The task is to find the pressure that brings the density of H8C14N (C2/c) to 1.623 g/cm³, within 0.020 g/cm³. Each run is a calculation with rVV10 in the unnamed code. Only the settings 0, 1.5, 3, 4.5 and 6 GPa are available for the calculations.

The first run is at 0 GPa. It gives 1.375 g/cm³. We have a value that is too low. It is known that pressure raises the density. That points the search toward 3 GPa. With 3 GPa we obtain 1.573 g/cm³.

We keep going in the same direction, to 6 GPa. The value there is 1.688 g/cm³. A straight line through the last two runs reaches the target at about 4.3 GPa. The nearest available setting is 4.5 GPa. It gives 1.635 g/cm³. This is within the tolerance. The search ends here.